### Selecting from crystals of space group P-4m2 a crystal with a required volume per atom

The question in this section is which of 14 crystals of space group P-4m2 has a volume per atom of 26.869 Å³, to within 0.600 Å³. The volume per atom was calculated one candidate at a time with SevenNet-l3i5 in SevenNet.

For each candidate, the known mean atomic mass is shown in the table below.

```
candidate,mean atomic mass (u)
GaAlSb2,85.06
Li2FeTe2,64.98
Ga2AsP,61.34
ScTaO4,48.32
YNbS2O2,46.32
LaTaO4,63.98
Ga2SbAs,84.03
Hf3SnS8,75.89
CaZn5O6,38.58
YTaO4,55.64
GaInN2,53.14
Nb6InPt,108.42
ScGaN2,35.67
Al2SbAs,62.66
```

In earlier results for crystals of space group P-4m2, the mean atomic mass and the volume per atom mostly rise together, with a higher mean atomic mass going with a larger volume per atom, and this guided the choice. The first candidate is GaAlSb2, and its volume per atom comes out as 29.919 Å³. As this is too high, a crystal with a lower mean atomic mass was needed, and Hf3SnS8, at 75.89 u, gives 21.030 Å³. The last two results give a linear estimate of about 81.91 u for the mean atomic mass. Among those left, Ga2SbAs comes nearest at 84.03 u, and its result is 26.604 Å³. This lies close enough to the target of 26.869 Å³, so the search ended with this crystal after three runs.